Calculations with LDA (VWN) in FLEUR MaX-R8.1 determine at which pressure the Fermi velocity of CoMo2 (fluorite) comes to 3.54 ×10⁵ m/s within 0.01 ×10⁵ m/s. All calculations use structures that we first relax with LDA. The available settings are limited to 0, 1.5, 3 and 6 GPa.

The first run, at 0 GPa, gives 3.44 ×10⁵ m/s. Because the first run already sits at the end of the available range and its result is too low, the search continues on the one remaining side with 1.5 GPa, which yields 3.47 ×10⁵ m/s. A straight line through the last two runs reaches the target at about 5.0 GPa. The nearest available setting is 6 GPa, which gives 3.55 ×10⁵ m/s. The search therefore ends after three runs, since the result falls within the tolerance.

We summarize all of these runs in the table below, listed in the order in which they ran.

```json
[
  {"pressure (GPa)": 0, "mean Fermi velocity (×10⁵ m/s)": 3.44},
  {"pressure (GPa)": 1.5, "mean Fermi velocity (×10⁵ m/s)": 3.47},
  {"pressure (GPa)": 6, "mean Fermi velocity (×10⁵ m/s)": 3.55}
]
```